The aim is to identify the biaxial strain in the (100) plane for which Ge3Sn3N8 (Pm) exhibits a volume per atom of 15.063 Å³ within 0.020 Å³. The calculations employ PBE as implemented in GPAW 26.7.0. The set of settings at which runs were possible comprises 0, +0.75, +1.5 and +2.25 % and no others.

A first calculation is made at +0.75 %, giving 14.970 Å³. The current value is too low. As stretching a crystal usually gives it more volume, the appropriate next setting is +2.25 %, for which the calculation returned 15.169 Å³. A linear estimate based on the last two runs places the target near +1.45 %. The closest available setting is +1.5 %, which yields 15.074 Å³. The value thus meets the target of 15.063 Å³ within the stated tolerance, and the search ends here after three runs.